Target: an effective hole mass of 0.88 mₑ, within 0.10 mₑ. Candidates: 10 crystals of space group C2. Each is calculated in turn with mBJ in VASP. All geometries come from an earlier relaxation with r2SCAN.

The table lists the band gap of each candidate, taken from earlier calculations.

| candidate | band gap (eV) |
|---|---|
| MgZn2CdO4 | 2.65 |
| SiGe2SnO8 | 5.20 |
| TiSi2O6 | 5.09 |
| Al2Cu2TeS3 | 1.89 |
| Cu5Ag3O4 | 0.76 |
| LaYTa2O8 | 5.12 |
| GaIn3Hg2Se8 | 1.61 |
| Ta3NbN4 | 0.74 |
| ZnGe2SnO7 | 4.05 |
| Li3Cu5O4 | 1.58 |

For crystals of space group C2, earlier results link a larger band gap to a larger effective hole mass in most cases, which helps pick the next candidate. The first candidate is MgZn2CdO4, with an effective hole mass of 1.37 mₑ. The result exceeds the target, so a crystal with a smaller band gap follows. Al2Cu2TeS3, with 1.89 eV, gives 0.81 mₑ. This is the crystal that was looked for, so the search ends.